Target density of states near the Fermi level of Zr2Ni (I4/mcm): scan in biaxial strain in the (001) plane

For Zr2Ni (I4/mcm), the biaxial strain in the (001) plane is varied until the density of states near the Fermi level is within 0.01 states/eV per atom of 1.12 states/eV per atom. All runs use PBE in VASP 6.6.1. Runs exist for -1.6, -0.8, 0, +0.8 and +1.6 % only. Other settings are not covered.

Starting value: 1.09 states/eV per atom at 0 %.

Below target, direction unknown. Next run at -1.6 %: 1.04 states/eV per atom.

The last two runs, joined by a straight line, give an estimate of +0.96 %. At +0.8 %, the nearest setting available, the result is 1.12 states/eV per atom.

That lies within the tolerance, so no further runs are made.